The shear strain between [001] and [110] that gives La2In8Rh (P4/mmm) a chosen mean nearest-neighbour distance

The mean nearest-neighbour distance of La2In8Rh (P4/mmm) should come to 3.071 Å, within 0.001 Å. The shear strain between [001] and [110] that achieves this is sought with r2SCAN in VASP. Runs are possible only at 0, +0.75, +1.5 and +2.25 %.

Run one: 0 %, giving 3.081 Å. Already at an end of the range, the first run gave a value that is too high. That leaves settings on one side only. Next is +0.75 %, which gives 3.076 Å. Drawing a straight line through the last two results puts the target at about +1.50 %. The run at +1.5 %, the nearest setting, gives 3.071 Å. Here the search ends, since the result is within the tolerance.

The table gives every run, in order of execution.

```
strain (%)  mean nearest-neighbour distance (Å)
0                                         3.081
0.75                                      3.076
1.5                                       3.071
```